To find the share of Ga replaced by Al at which the volume per atom of Ga4BAs5 (R3m) comes to 21.695 Å³, give or take 0.004 Å³, I did a series of PET-OMat-S runs in UPET. Runs are possible at 0, 25, 62.5, 75 and 100 % and at no other settings.

I started at 25 %, which gives 21.766 Å³. That is too high, and one run does not show which way to go, so I tried 75 %. It gives 21.722 Å³. I kept going the same way, to 100 %, and got 21.696 Å³. This meets the target of 21.695 Å³ within the tolerance, and I stopped after three runs.